The biaxial strain in the (001) plane at which CuBiTeO (P4/nmm) reaches a target strain normal to the plane

We determine the biaxial strain in the (001) plane for which the strain normal to the plane of CuBiTeO (P4/nmm) equals −0.58 % within 0.10 %, and we do so by running r2SCAN calculations in VASP. We can only run the calculations at -1, -0.5, +0.5 and +1 %.

We begin with a run at −1 %, which gives 1.08 %. The current value is too high, and a crystal that is stretched in a plane usually gets thinner across it. The next setting is therefore +0.5 %. It returns −0.54 %. This lies within the tolerance of the target, so the search ends after two runs.